The goal is a shortest interatomic distance of 2.201 Å for NbC (rock salt), within 0.005 Å. We change the pressure and calculate the shortest interatomic distance with r2SCAN, using the unnamed plane-wave code. Only the settings -2, -1, 0, 1.8, 4.2, 9, 18, 30, 45 and 60 GPa can be used for the runs.

At 1.8 GPa, the first run gives 2.237 Å. The current value is too high. Because pressure usually brings the atoms closer together, the next setting is 30 GPa. This run gives 2.181 Å. A linear estimate from the last two runs gives about 19.9 GPa. The nearest setting available is 18 GPa. There we get 2.202 Å. This is within the tolerance, so the search ends.